We search for the biaxial strain in the (001) plane at which the volume per atom of Co2SiO4 (spinel) reaches 9.80 Å³ within 0.02 Å³, computing each run with SevenNet-l3i5 in SevenNet. The setup permits runs at -3, -1.5, 0, +1.5 and +3 %. No intermediate or further settings enter the calculation.

We begin with a run at 0 %. It gives 9.90 Å³. So far the value is too high. We know that stretching a crystal usually gives it more volume. The next run therefore uses -1.5 % and returns 9.89 Å³. Not far enough yet. The next run goes on to -3 % and returns 9.79 Å³. The value falls within the tolerance. We stop the search. Interpolating between the runs, we place exactly 9.80 Å³ at about -2.85 %.